We seek the share of N replaced by C at which NbN (WC type) has a lattice parameter a of 2.95 Å, to within 0.01 Å. The answer comes from r2SCAN calculations run in the unnamed code. Runs can be carried out at 0, 25, 50, 75 and 100 %, and at no other setting.

The first setting tried is 50 %. It gives 3.00 Å. The target lies below this value. A second run at 100 % is needed to see which way the value moves. It returns 3.06 Å. The last two runs define a straight line that meets the target at roughly 8 %. The setting 0 % lies closest to this. It gives 2.95 Å. This meets the target of 2.95 Å within the tolerance. Three runs were needed in total.

The following table summarizes every run in chronological order.

| share replaced (%) | a (Å) |
|---|---|
| 50 | 3.00 |
| 100 | 3.06 |
| 0 | 2.95 |